The density of AlNiCu (Imma) was to be brought to 6.747 g/cm³, within 0.010 g/cm³, by choice of the pressure. The runs used PBEsol in VASP 6.6.1. Runs were possible only at the following settings: 0, 1.5, 3, 4.5 and 6 GPa.

A first run at 1.5 GPa gave 6.805 g/cm³. The value so far was too high. Since pressure raises the density, the next run used 0 GPa, which gave 6.744 g/cm³. That met the target of 6.747 g/cm³ within the tolerance, so the search stopped. Interpolating between the runs gave about 0.07 GPa for exactly 6.747 g/cm³.